# Adjustment of biaxial strain in its plane to set the effective electron mass of Pt4SeS7 (single layer)

Calculations with GLLB-SC in GPAW were used to find the biaxial strain in its plane giving Pt4SeS7 (single layer) an effective electron mass of 0.674 mₑ, within 0.010 mₑ. The structures used here came from an earlier relaxation with r2SCAN. Runs were possible only at the following settings: 0, +0.5, +1 and +2 %.

The first run, at 0 %, gave 0.853 mₑ.

With the first run already at the end of the available settings and its result too high, only one side was left to search. The run at +1 % followed and gave 0.675 mₑ. The result fell within the tolerance, and no further runs were needed.